Screening crystals that contain aluminium for a chosen value of band gap

Using AM05 in VASP, we calculate the band gap of 11 crystals that contain aluminium one at a time until one reaches 7.19 eV, within 0.10 eV. The crystal structures had been relaxed beforehand with a different method, PBEsol. For each candidate, the mean atomic mass is known in advance, as the following table shows.

| candidate | structure | mean atomic mass (u) |
|---|---|---|
| LiAlF4 | P-43m | 18.32 |
| ScAl3Ga2N6 | Cm | 29.12 |
| TaNbAl2O8 | Cm | 37.98 |
| AlCo2O4 | spinel | 29.83 |
| BaLaAl2Si2 | P6mm | 64.40 |
| Al2Ga | I4/mmm | 41.23 |
| Al2SnPbO6 | Fm-3m | 47.59 |
| La2AlGaO6 | P4/mmm | 47.05 |
| AlAs | zinc blende | 50.95 |
| AlGa4As3P2 | I-4m2 | 59.26 |
| ScAl2GaInN5 | Cm | 35.35 |

Since earlier results for crystals that contain aluminium show that a higher mean atomic mass mostly comes with a smaller band gap, we choose the next candidate with this in mind.

The search starts with Al2SnPbO6, for which the result is 0.00 eV. The result is too low, so we pick LiAlF4, which has a lower mean atomic mass of 18.32 u. Its calculation gives 7.22 eV. This is the crystal we were looking for, so the search ends here after two runs.